This study seeks the strain along [010] under uniaxial stress that brings the minimum direct gap of SiO2 (C222_1) to 7.41 eV, within 0.01 eV, by means of HSE06@PBE calculations with GPAW. Prior to these calculations, all structures had been relaxed using PBEsol. The set of settings at which runs were possible comprises 0, +1.5, +3 and +4.5 % and no others.

The first run, at 0 %, gives 7.45 eV.

A result that is too high at the outermost setting leaves only one direction open. The subsequent run therefore used +1.5 %, for which the value was 7.41 eV.

The result agrees with the target of 7.41 eV within the tolerance, which concludes the search.